Which of the 14 films with (110) faces has an ionisation energy of 8.1 eV, give or take 0.1 eV? I checked one candidate at a time with HSE06@PBE calculations in GPAW. The crystal structures were relaxed with PBEsol before these calculations. The table below collects the band gap of the candidates from earlier calculations.

| candidate | crystal structure | film | band gap (eV) |
|---|---|---|---|
| KF(110) | rock salt | 20.6 Å | 6.68 |
| Li2GeO3(110) | Cmc2_1 | 4.8 Å | 5.12 |
| MgO(110) | rock salt | 6.0 Å | 3.60 |
| PtI2(110) | P2_1/c | 10.3 Å | 0.99 |
| ZnTe(110) | zinc blende | 15.0 Å | 2.51 |
| Al5In2N7(110) | – | 11 Å, In at the surface | 1.40 |
| GaAgTe2(110) | I-42d | 8.9 Å | 1.93 |
| NaF(110) | rock salt | 16.4 Å | 6.99 |
| SiO2(110) | C222_1 | 4.3 Å | 7.41 |
| InP(110) | zinc blende | 16.6 Å | 1.68 |
| CsTlICl(110) | P4mm | 13.7 Å | 3.56 |
| K3Sb(110) | Fm-3m | 8.9 Å | 0.64 |
| LiCl(110) | rock salt | 16.1 Å | 6.40 |
| Ga2AsP(110) | I-42d | 5.9 Å | 0.86 |

The guide here was a trend from earlier results for films with (110) faces, in which a larger band gap mostly comes with a higher ionisation energy.

MgO(110) came first and gave 6.1 eV. The value was below the target. Going to a larger band gap meant KF(110), at 6.68 eV, which gave 7.4 eV. Too low, so I picked SiO2(110), whose band gap of 7.41 eV is larger. Its result was 9.7 eV. A linear estimate from the last two results gives a band gap of about 6.90 eV. The nearest candidate still left was NaF(110) (6.99 eV), which gave 8.1 eV. This one fits, and the search ended after four runs.